At what pressure does the maximum atomic spin moment of Ca2FeSbO6 (P2_1/m) reach 3.637 μB, within 0.010 μB? Calculations with PBE in VASP answer the question. The calculations could be run only at 0, 1.5, 3 and 4.5 GPa.

At 0 GPa, the first calculation yields 3.821 μB.

The first result, from an end of the range, was too high. All remaining settings lie on one side of it. The next choice is 1.5 GPa. That run returns 3.738 μB.

A straight line through the last two runs reaches the target at about 3.3 GPa. The nearest available setting is 3 GPa, which gives 3.669 μB.

The last step went the right way, but not far enough. The next run goes further, to 4.5 GPa, and gives 3.630 μB.

The search ends at 4.5 GPa, with a value of 3.630 μB. It met the target after four runs.